The task is to find, among 11 crystals of space group I-4, one with a formation energy of -2.4716 eV/atom ± 0.1000 eV/atom. Candidates are calculated one after another with SevenNet-0 in SevenNet 0.13.0. As a guide, the mean atomic mass of each candidate, already known, is listed in the following table.

| candidate | mean atomic mass (u) |
|---|---|
| TaOsBi2O8 | 76.4 |
| Ti2SiGeO8 | 27.0 |
| Cd2SiGeAs4 | 78.2 |
| HfTiSi2O8 | 34.2 |
| LiPbBO4 | 41.3 |
| HfSi2GeO8 | 36.3 |
| Ga4Ge2SeS | 66.9 |
| HfNbSi2O8 | 38.0 |
| Zr2TiNbO8 | 37.6 |
| HfSi2SnO8 | 40.1 |
| In5As4P | 90.5 |

Among crystals of space group I-4, a higher mean atomic mass has mostly gone together with a higher formation energy in earlier results. The search uses this as a guide.

The first run is for LiPbBO4 and gives -1.6795 eV/atom. The value is too high, so the search turns to a lower mean atomic mass: Ti2SiGeO8, at 27.0 u, gives -2.5027 eV/atom. With this the search is complete. This crystal meets the target of -2.4716 eV/atom within the tolerance.